This entry documents a search among 9 crystals that contain barium for an effective hole mass of 0.7 mₑ (tolerance 0.1 mₑ), evaluating candidates individually with PBE in GPAW 26.7.0.

The minimum direct gap of each candidate is known from earlier calculations and is listed below.

```
candidate           minimum direct gap (eV)
Ba2SrTi3O9 (P3m1)                      2.65
Ba3Zr2HfO9 (P-3m1)                     3.48
Ba2NaLiAs2 (P-62m)                     0.68
BaLi2S2 (P-3m1)                        3.06
Ba3ZnP2S (P4/mmm)                      0.82
Ba4Se3S (Pm-3m)                        2.01
BaNa2S2 (P-3m1)                        2.92
BaHfAl2O6 (R32)                        3.17
BaTi2SnO6 (P4mm)                       2.06
```

In earlier results for crystals that contain barium, the effective hole mass was mostly larger when the minimum direct gap was larger. This tendency is used to select among the candidates.

The search starts with Ba4Se3S, which gives 0.5 mₑ. Too low, so the search moves to a larger minimum direct gap. Ba2SrTi3O9, with 2.65 eV, gives 1.4 mₑ. A straight line through the last two results puts the target at a minimum direct gap of about 2.15 eV. Of the remaining candidates, BaTi2SnO6 comes nearest (2.06 eV) and gives 0.7 mₑ. This crystal is the one that was sought, and the search ends here.